Using LDA in GPAW, we calculate the minimum direct gap of 14 crystals that contain silicon one at a time until one lies within 0.200 eV of 4.988 eV. The geometries used here come from earlier relaxations with PBEsol. Each candidate's mean atomic mass is already available. The table lists it.

```
candidate         mean atomic mass (u)
SiCO4 (I4_1md)                   17.35
Si5Ge (Imm2)                     35.51
MgAg2SiTe4 (I-4)                 97.32
Hf2SiGeO8 (P2/m)                 48.81
Ga2Si2O7 (C2/m)                  27.96
Si3SnO8 (P3m1)                   27.58
HfSi2O6 (C2)                     36.74
Sr2Si (Pnma)                     67.78
Si4GeSnO12 (C2)                  27.54
HfSiO4 (I4_1md)                  45.10
SiGeSn2O8 (Pm)                   38.84
Si5Ge (P2/m)                     35.51
HfSiO4 (P2)                      45.10
Si3SnO8 (C2/m)                   27.58
```

Earlier results for crystals that contain silicon suggest a rule. Those with a higher mean atomic mass mostly show a smaller minimum direct gap, and this steers the choice.

1. The search begins with Si4GeSnO12, which gives 3.724 eV.
2. The result falls short of the target. We pick a crystal with a lower mean atomic mass, SiCO4 at 17.35 u, and obtain 4.936 eV.

This crystal meets the target of 4.988 eV, and the search stops here.